# Finding the biaxial strain in the (001) plane that gives CaSn3Se2S2 (P4/mmm) a chosen strain normal to the plane

The question here is at which biaxial strain in the (001) plane the strain normal to the plane of CaSn3Se2S2 (P4/mmm) reaches -0.185 %, to within 0.040 %. We answer it with PET-OMAD-S calculations in UPET. Only the settings -2, -1, +1 and +2 % are available for runs.

The first run, at +2 %, gives -0.408 %. As a crystal that is stretched in a plane usually gets thinner across it, and the result so far is too low, +1 % is tried next. It yields -0.185 %. The result lies within the tolerance, which ends the search after two runs.